**Choosing the strain along [100] under uniaxial stress that gives HfMoO5 (Pm) a target transverse strain**

Problem: at which strain along [100] under uniaxial stress does the transverse strain of HfMoO5 (Pm) reach -0.7 %, within 0.1 %? We answer this with PBE calculations in CP2K 2026.2. Calculations are available only at the following settings: -3, -1.5, +1.5 and +3 %.

The first run, at -1.5 %, gives 0.4 %.

The value so far is too high. Because a crystal that is stretched in one direction usually shrinks across it, the next setting should lie on the side this indicates, so we try +3 %. It gives -0.7 %. This is within the tolerance, so the search ends.